This record asks which of 14 crystals of three elements has a minimum direct gap of 2.04 eV, to within 0.20 eV. The minimum direct gap is calculated for one candidate at a time with LAK in VASP. Geometry relaxation was done separately with PBEsol, and the resulting structures were used as they stood.

Known values of mean atomic mass for all candidates:

<table>
<tr><th>candidate</th><th>structure</th><th>mean atomic mass (u)</th></tr>
<tr><td>Zn2TeS</td><td>R3m</td><td>72.6</td></tr>
<tr><td>Si2SnO6</td><td>C222</td><td>30.1</td></tr>
<tr><td>La3ScO6</td><td>P3m1</td><td>55.8</td></tr>
<tr><td>In4GeO8</td><td>C2/m</td><td>50.8</td></tr>
<tr><td>Al3SbAs2</td><td>Imm2</td><td>58.8</td></tr>
<tr><td>LiNbO3</td><td>C2/c</td><td>29.6</td></tr>
<tr><td>GaSb2N3</td><td>Cm</td><td>59.2</td></tr>
<tr><td>PbAs2O6</td><td>P-31m</td><td>50.3</td></tr>
<tr><td>Si2PbN4</td><td>P2_1/m</td><td>45.6</td></tr>
<tr><td>SiGeO4</td><td>F-43m</td><td>27.5</td></tr>
<tr><td>HfSiO4</td><td>C2</td><td>45.1</td></tr>
<tr><td>AgAu2N</td><td>P4/mmm</td><td>129.0</td></tr>
<tr><td>Ca2Zn3O5</td><td>R3m</td><td>35.6</td></tr>
<tr><td>TaVO5</td><td>Pm</td><td>44.6</td></tr>
</table>

The choice was guided by earlier results for crystals of three elements: where the mean atomic mass is higher, the minimum direct gap is mostly smaller.

Starting with Al3SbAs2, the calculated minimum direct gap is 1.66 eV.

As the result falls short of the target, the next candidate has a lower mean atomic mass. In4GeO8 (50.8 u) yields 2.13 eV.

As this is close enough to the target of 2.04 eV, no further crystals were examined.